**Tuning the mean nearest-neighbour distance of ScAl3O6 (P-3m1) by pressure**

For ScAl3O6 (P-3m1), we need the pressure at which its mean nearest-neighbour distance comes to 1.8599 Å within 0.0020 Å. We find it with PET-MAD-S 1.6 runs in UPET 0.3.1. We can run at 0, 4, 8 and 12 GPa only.

A first run at 0 GPa returns 1.8929 Å. Next comes 4 GPa, chosen because pressure usually brings the atoms closer together and the value so far is too high. This run gives 1.8810 Å. Linearly, the last two runs point to about 11.1 GPa. Running at 12 GPa, the nearest available, yields 1.8598 Å. Since this falls within the tolerance, no further run is needed.